Which pressure brings the mean nearest-neighbour distance of LaGaO3 (cubic perovskite) to 2.1099 Å within 0.0010 Å? MACE-MPA-0 runs in MACE decide it. Choice of setting is restricted to 0, 2, 4 and 6 GPa.

Start at 0 GPa, giving 2.1179 Å. So far the value is too high. It is known that pressure usually brings the atoms closer together, so the next run uses 2 GPa and gives 2.1106 Å. The target of 2.1099 Å is met within tolerance, so the search stops here.